Which of the crystals that contain vanadium has the density of states near the Fermi level I want?

Here the task is to find, among 11 crystals that contain vanadium, a crystal whose density of states near the Fermi level is 0.724 states/eV per atom, with a tolerance of 0.040 states/eV per atom. Each candidate is calculated separately with PW91, running VASP. These values rest on structures that had already been relaxed, using PBEsol rather than the present method. Each candidate comes with a known mean atomic mass, given in this table.

| candidate | mean atomic mass (u) |
|---|---|
| VPdSi (P4/nmm) | 61.8 |
| Ti3VSi4 (Pmmm) | 38.4 |
| V2SeO2 (I4/mmm) | 42.6 |
| VSe (NiAs type) | 65.0 |
| VWO5 (I4mm) | 45.0 |
| V3Sn (P6_3/mmc) | 67.9 |
| SrVO3 (cubic perovskite) | 37.3 |
| V2ZnAl (P4/mmm) | 48.6 |
| TiVO4 (Cmmm) | 27.1 |
| VSe (rock salt) | 65.0 |
| VCr3B3C (Amm2) | 31.4 |

I rely on a pattern seen earlier for crystals that contain vanadium: those with a higher mean atomic mass mostly show a higher density of states near the Fermi level.

I start with VSe (rock salt), whose density of states near the Fermi level comes out at 1.530 states/eV per atom.

That is too high, so I turn to a crystal with a lower mean atomic mass: SrVO3, at 37.3 u. It gives 0.317 states/eV per atom.

From a linear estimate based on the last two results, the target should lie near a mean atomic mass of 46.6 u. The closest remaining candidate is VWO5 (45.0 u). It gives 0.317 states/eV per atom.

The value falls short, so I look for a higher mean atomic mass and pick VPdSi, at 61.8 u. Its result is 0.991 states/eV per atom.

Since the value lies above the target, I choose a crystal with a lower mean atomic mass. This is V2ZnAl (48.6 u), which gives 0.722 states/eV per atom.

This is close enough to the target of 0.724 states/eV per atom, so I stop here with this crystal after five runs.